### Tuning the reflectance at 589 nm of FeSi (P2_13) by biaxial strain in the (110) plane

We look for the biaxial strain in the (110) plane at which the reflectance at 589 nm of FeSi (P2_13) reaches 45.6 %, within 0.1 %, using r2SCAN (shifted to the HSEsol gap) in VASP. We can run at -4.5, -3, -1.5 and 0 % only.

At 0 %, the first result is 46.3 %.

Starting from an extreme setting left just one direction open once the first value proved too high. Next in line is -1.5 %, which yields 45.8 %.

Still short of the target, though in the right direction, we continue to -3 % and get 45.3 %.

No setting reaches the target. -3 % and -1.5 % are neighbours, and 45.6 % lies between their results, yet neither falls within the tolerance. The closest is -1.5 %, with 45.8 %, and a straight line between the two results meets the target at about -2.1 %.